This section follows a search for the strain along [100] under uniaxial stress that gives RbTe (Pbam) a volume per atom of 40.5 Å³, within 0.1 Å³, the volume per atom being calculated with r2SCAN in VASP. It should be kept in mind that the available settings are restricted to 0, +0.8, +1.6 and +2.4 %, and no calculation can be performed between or beyond them.

The search opens with a run at 0 %, which gives 40.3 Å³.

It is known that stretching a crystal usually gives it more volume. With the current value too low, this fixes the side on which the search must continue, and the run with +0.8 % returned 40.5 Å³. That is close enough to 40.5 Å³, so no further run is needed.